The aim is to find the thickness of a film with (001) faces at which Na2S (Pnma) has a mean nearest-neighbour distance of 2.714 Å to within 0.003 Å. Each run is a MACE-MPA-0+D3(BJ) calculation in MACE 0.3.16. The accessible settings are limited to 4.2, 8.3, 12.5 and 16.6 Å.

We start at 8.3 Å and obtain 2.699 Å. The value is too low, but a single point gives no direction. At 16.6 Å the result is 2.723 Å.

The target sits between the results for 8.3 Å and 16.6 Å. The intermediate setting 12.5 Å gives 2.715 Å. That matches the target of 2.714 Å within the tolerance, and the search stops here.